The question was at which pressure the minimum direct gap of ZnCd4HgS6 (Cm) reaches 0.89 eV, to within 0.01 eV. I've tried to answer it with PBE calculations in VASP 6.6.1. We can run at 0, 1, 2, 3 and 4 GPa, but not at anything in between or beyond those.

The first run, at 0 GPa, gave 0.79 eV. The first run used a setting at one end of the range, and its result was too low. That leaves only the settings on one side, so I tried 2 GPa next, which gave 0.86 eV. A linear estimate from the last two points puts the target at roughly 2.9 GPa, so the next run was at 3 GPa, the closest available setting, giving 0.89 eV. That falls within the tolerance, so no further runs were needed.

Below is a summary of each run mentioned above, kept in the order I ran them.

| pressure (GPa) | minimum direct gap (eV) |
|---|---|
| 0 | 0.79 |
| 2 | 0.86 |
| 3 | 0.89 |